**Which share of Zn replaced by Cd gives MgZn4O5 (Cm) the lattice parameter b we want?**

Using PBEsol in the unnamed plane-wave code, we search for the share of Zn replaced by Cd at which the lattice parameter b of MgZn4O5 (Cm) equals 3.222 Å within 0.010 Å. In this exercise, calculations are limited to 0, 25, 50, 75 and 100 %.

Starting at 75 %, we obtain 3.398 Å. This value is above the target. With only one point, the direction is not yet clear, so we try 100 % next and get 3.480 Å. A straight line through the last two runs reaches the target at about 21 %. The nearest available setting is 25 %, which gives 3.282 Å. From a straight line through the last two points, the target should lie near 2 %. The closest setting we can use is 0 %, and there the result is 3.228 Å. This is within the tolerance, so the search ends here.